### Finding a target effective hole mass among crystals that contain hafnium

This section looks for an effective hole mass of 0.91 mₑ, within 0.05 mₑ, among 11 crystals that contain hafnium. We compute the effective hole mass of each candidate separately, with PBE in GPAW. Earlier calculations give the band gap of each candidate. The table lists these values.

```
candidate          structure  band gap (eV)
Hf3Si2Ge2SnO16          Pmm2            1.6
Hf2S3O                  P2_1            1.3
HfPtSi          half-Heusler            1.2
ZrHfS4                  Pmmn            0.8
BaZrHfSnO6               R3m            3.0
Hf3Ge3N8                  C2            1.7
HfTiSe4                   Pc            0.3
HfSi2SnO8              I-4m2            2.7
BaSc2HfO6             P4/mmm            1.6
HfSnSO2               P4/mmm            0.8
Hf2GeN4                 Imma            0.9
```

In earlier results for crystals that contain hafnium, the band gap and the effective hole mass mostly rise together. A larger band gap thus points to a larger effective hole mass. This guides the choice.

The search begins with HfTiSe4, which gives an effective hole mass of 0.33 mₑ.

Too low. The next candidate should have a larger band gap. Hf2GeN4, at 0.9 eV, gives 0.58 mₑ.

The last two results suggest, on a straight line, a band gap of about 1.7 eV. So Hf3Ge3N8 comes next, with 1.7 eV. It gives 0.90 mₑ.

This is the crystal that was looked for. The search took three runs.